Uniaxial stress of Al2GaInO6 (R3) as a function of strain along [0001] under uniaxial stress

The task is to find the strain along [0001] under uniaxial stress at which the uniaxial stress of Al2GaInO6 (R3) reaches -3.2 GPa, within 0.5 GPa. PBE calculations in VASP 6.6.1 provide the answer. We can run calculations only at -1.6, -0.8, +0.8 and +1.6 %.

A first calculation at -0.8 % returns -2.2 GPa. The current result is too high, and more stretching needs more tensile stress. The search therefore tries -1.6 % next and obtains -4.5 GPa. This search ends without a qualifying setting. The neighbouring settings -1.6 % and -0.8 % bracket the target of -3.2 GPa, and neither falls within the tolerance. The closest result belongs to -0.8 %, at -2.2 GPa. Linear interpolation between the two results gives about -1.15 % for the target.